The question addressed here is at which pressure the band gap of H12C20S (P-1) reaches 0.683 eV, within 0.010 eV. It is answered by rVV10 calculations in VASP 6.6.1. The available runs are restricted to 0, 1, 2 and 3 GPa, and no intermediate settings can be computed.

The search begins at 3 GPa, where the value is 0.538 eV. The search began at an extreme of the available settings. The value obtained there was too low, which leaves only settings on one side. Of these, 2 GPa is taken next and gives 0.609 eV.

A straight line through the last two runs reaches the target at about 1.0 GPa. The nearest available setting, 1 GPa, gives 0.685 eV. This value meets the target of 0.683 eV within the tolerance, and no further run is needed.